The question is which of 11 crystals of space group P-3m1 has a minimum direct gap of 2.7 eV, within 0.1 eV. The minimum direct gap is calculated with HSE06@PBE in GPAW, one candidate at a time. The crystal structures had been relaxed beforehand with r2SCAN.

For all candidates, the mean atomic mass is available beforehand:

| candidate | mean atomic mass (u) |
|---|---|
| BaNa2S2 | 49.49 |
| LaAl2BiO6 | 49.78 |
| Cd2HgF6 | 59.93 |
| YAl2BiO6 | 44.78 |
| GaAg2BiO4 | 69.80 |
| SiGeO4 | 27.45 |
| SrZn2N2 | 49.28 |
| Na2AgI3 | 89.09 |
| Mg2SiO4 | 20.10 |
| MgBe2As2 | 38.43 |
| Bi2O3 | 93.19 |

The choice is guided by earlier results for crystals of space group P-3m1: in these, a higher mean atomic mass mostly comes with a smaller minimum direct gap. For BaNa2S2, the first candidate, the result is 3.9 eV. With the result above the target, the search moves to a higher mean atomic mass and takes GaAg2BiO4 (69.80 u), which gives 2.6 eV. With this result the crystal sought is found, and no further candidates are examined.